This search sought the thickness of a film with (010) faces giving TaNbB2 (Amm2) a mean nearest-neighbour distance of 2.082 Å, within 0.001 Å. All runs used PBEsol with GPAW. Runs were possible only at 4.9, 6.5, 8.2 and 9.8 Å.

A first calculation at 8.2 Å returned 2.073 Å. The value was below the target. With a single run the direction was unknown, so a second run followed at 6.5 Å, giving 2.063 Å. The direction was wrong, so the search turned to 9.8 Å, which gave 2.082 Å. This was close enough to 2.082 Å to end the search. In total it took three runs.